## On locating a prescribed minimum direct gap among crystals of three elements

Among 15 crystals of three elements, a crystal is sought whose minimum direct gap is 4.702 eV, to within 0.200 eV. For this purpose the minimum direct gap is calculated candidate by candidate with RPBE using SIESTA. All calculations were performed on structures that had been relaxed with PBEsol beforehand.

For all candidates the mean atomic mass is known in advance. The values are given in the following table.

```
candidate                  mean atomic mass (u)
Ta2Zn2O7 (Fd-3m)                          54.97
Mn2SO (P-4m2)                             39.48
CdCO3 (R-3c)                              34.48
Al4SiO8 (C2/m)                            20.31
CdSnO3 (R32)                              55.82
Al2SbAs (R3m)                             62.66
Y2Ti2O7 (Fd-3m)                           35.05
Pb2SeS (R-3m)                            131.36
Sc3InO6 (Cm)                              34.57
SrHfO3 (cubic perovskite)                 62.82
MgTa2O6 (P4_2/mnm)                        53.58
Si3CO8 (P3m1)                             18.69
SrHfS3 (P4mm)                             72.46
LiMnO2 (Fddd)                             23.47
TiSiC2 (P3m1)                             24.99
```

For crystals of three elements, a higher mean atomic mass has mostly been found to go with a smaller minimum direct gap in earlier results, and the choice of the next candidate is guided accordingly. As the first candidate, TiSiC2 is taken. Its minimum direct gap comes out as 1.107 eV. This result is too low, so a crystal with a lower mean atomic mass is taken next: Si3CO8, with a mean atomic mass of 18.69 u. It gives 5.073 eV. Since the value exceeds the target, a candidate with a higher mean atomic mass is chosen, namely LiMnO2 (23.47 u). The calculation yields 1.184 eV. The value is too low. The next candidate is therefore Al4SiO8, whose mean atomic mass is lower, at 20.31 u, and for which 4.774 eV is obtained. Since this value lies within the tolerance, the crystal is identified as the one that was sought, four runs having been made in all.